## Search over share of Y replaced by Sc for a given lattice parameter a of YPtBi (half-Heusler)

The runs below seek the share of Y replaced by Sc at which YPtBi (half-Heusler) has a lattice parameter a of 6.41 Å, within 0.01 Å. All of them were carried out with LDA in VASP. Calculations in this data set can be run only at 0, 25, 50, 75 and 100 %, and no intermediate settings are available.

Starting at 75 %, the value obtained is 6.45 Å.

The result is too high, but one run cannot show which way the setting should change, so the next calculation is done at 25 %. It gives 6.56 Å.

From a straight line through the previous two points, the target should lie at about 93 %. The run at 100 %, the closest setting available, returns 6.40 Å.

This meets the target of 6.41 Å within the tolerance, and the search stopped after three runs in total.